### A target density among crystals of space group P-6m2

The search asks which of 10 crystals of space group P-6m2 has a density of 6.74 g/cm³, within 0.40 g/cm³. The density is calculated with PBE in SIESTA, one candidate at a time.

The following table lists the candidates together with their mean atomic masses, which were available beforehand.

```
candidate  mean atomic mass (u)
Li7Mg                         9
HfGaN2F                      59
BaPtPb                      180
CrW2MoN4                     71
HfMo2N3                      69
RhRu3                       102
GaInN2                       53
Li6CS                        11
W2MoN3                       84
La2Ni2I                     104
```

The choice of candidates followed a trend seen in earlier results for crystals of space group P-6m2, where a higher mean atomic mass mostly comes with a higher density.

1. The search begins with RhRu3, and the calculation gives 12.14 g/cm³.
2. To bring the value down, the search turns to GaInN2, which has a lower mean atomic mass of 53 u. Its result is 6.35 g/cm³.

This crystal is therefore the one the search was looking for, found after two runs.